The search looks among 9 crystals of three elements for one with a maximum zone-centre phonon frequency without LO shift of 365.79 cm⁻¹, to within 20.00 cm⁻¹. Candidates are calculated one after the other with revPBE+D3(BJ) in VASP.

The following values of volume per atom come from earlier calculations on the candidates.

| candidate | structure | volume per atom (Å³) |
|---|---|---|
| InCuO2 | P6_3/mmc | 13.938 |
| Al2TeSe | R3m | 26.679 |
| SiGeO4 | Cmmm | 8.764 |
| Ca3SnO | Pm-3m | 21.731 |
| BaCa3O | Pm-3m | 29.340 |
| MgSnN2 | R3m | 13.990 |
| GaInN2 | P-4m2 | 13.478 |
| Al3Sb2As | Imm2 | 26.445 |
| Ca3GeO | Pm-3m | 20.296 |

For crystals of three elements, earlier results suggest that the maximum zone-centre phonon frequency without LO shift is mostly lower where the volume per atom is larger. The choice of candidates follows this trend. The search starts with Ca3SnO, whose maximum zone-centre phonon frequency without LO shift comes out as 309.40 cm⁻¹. To bring the value up, a crystal with a smaller volume per atom is chosen: MgSnN2, at 13.990 Å³. It gives 661.88 cm⁻¹. A straight line through the last two results puts the target at a volume per atom of about 20.493 Å³. Among the crystals left, Ca3GeO comes nearest, at 20.296 Å³, and gives 361.01 cm⁻¹. That matches the target of 365.79 cm⁻¹, and the search stops with this crystal.